Here's a search for the biaxial strain in its plane at which GeSnSe2 (single layer) has an effective hole mass of 0.21 mₑ (tolerance 0.01 mₑ). All runs are PBEsol+SOC, done in VASP. Before these calculations, the structures had been relaxed with PBEsol, which is another method. We can only run at 0, +1, +2 and +4 %, which means the closest match among those is the best we can report.

At 0 %, the first calculation comes out at 0.14 mₑ. Since the first run used an extreme setting and its value was too low, the search can only move one way from there. The next run, with +2 %, gave 0.21 mₑ. Good enough, as it's inside the tolerance, and the search ends there.